Here it is shown how the biaxial strain in the (100) plane can be found at which the density of TiTa4WC6 (C2/m) equals 12.81 g/cm³ to within 0.04 g/cm³. Each run is a calculation with PBE in VASP. The choice of settings is limited, since a run can be set up only at -2.4, -1.2, 0, +1.2 and +2.4 %.

At 0 %, the first run gives 13.00 g/cm³. A value that is too high has been obtained. As stretching a crystal usually lowers its density, the next run is made at +2.4 %. This run yields 12.61 g/cm³.

From the last two runs, a straight line gives about +1.2 % for the target. The closest available setting, +1.2 %, is chosen, and 12.81 g/cm³ is found. The required accuracy has been reached, and the search is finished with three runs.